Which of 10 crystals that contain iron had a net spin moment per atom of 1.704 μB, within 0.040 μB? To find out, we calculated the net spin moment per atom of one candidate at a time, using PBEsol in VASP 6.6.1. The density of states near the Fermi level of each candidate was already known from earlier calculations. We listed these values in the table below.

| candidate | structure | DOS within 0.2 eV of the Fermi level (states/eV per atom) |
|---|---|---|
| TaFe2B4 | Immm | 0.561 |
| YHfFe4 | F-43m | 0.728 |
| FeCo2Pd4 | R-3m | 1.024 |
| FeCo6Sb | P4/mmm | 1.365 |
| V3Fe3Co2 | P-4m2 | 0.872 |
| Sr2FeWSe6 | Fm-3m | 0.799 |
| BiFeO3 | P4mm | 0.298 |
| SrFe2SnO6 | Fm-3m | 0.356 |
| CrFeSe2 | P-3m1 | 0.614 |
| FeCo6 | R-3m | 1.129 |

Among crystals that contain iron, a higher density of states near the Fermi level had mostly gone together with a larger net spin moment per atom in earlier results. This pattern helped us decide which candidate to try.

The search started with YHfFe4. The calculation gave 1.000 μB. The last value was too low, so we looked for a higher density of states near the Fermi level. With 1.129 states/eV per atom, FeCo6 fit, and it gave 1.712 μB. That was close enough, and we had found the crystal we were after.